This page tracks a search through 12 films with (111) faces for a surface energy of 0.576 J/m² within 0.090 J/m², with each candidate calculated separately in Quantum ESPRESSO at the LDA level. Earlier calculations already give the mean nearest-neighbour distance of each candidate, as listed in the table below.

| candidate | crystal structure | film | mean nearest-neighbour distance (Å) |
|---|---|---|---|
| PbF2(111) | fluorite | 17.0 Å | 2.4539 |
| Cs2TeCl6(111) | Fm-3m | 5.8 Å | 2.7420 |
| Ni(111) | fcc | 5.9 Å | 2.3993 |
| Al2Ru(111) | antifluorite | 13.3 Å | 2.4487 |
| Al(111) | fcc | 11.6 Å | 2.8166 |
| In(111) | fcc | 10.7 Å | 3.1852 |
| FeNi3(111) | Cu3Au type | 4.0 Å | 2.3582 |
| YSn3(111) | Cu3Au type | 8.0 Å | 3.1588 |
| K2Se(111) | antifluorite | 8.6 Å | 3.2146 |
| CaF2(111) | fluorite | 9.2 Å | 2.2943 |
| Cu2O(111) | Pn-3m | 9.7 Å | 1.8063 |
| Nb(111) | bcc | 7.5 Å | 2.6519 |

To pick candidates, we rely on what earlier results for films with (111) faces show: those with a larger mean nearest-neighbour distance mostly have a lower surface energy.

The search begins with Cu2O(111), at 1.083 J/m². That is too high, so a crystal with a larger mean nearest-neighbour distance is next: CaF2(111), whose mean nearest-neighbour distance is 2.2943 Å. It gives 0.561 J/m². This crystal meets the tolerance, and the search closes after two runs.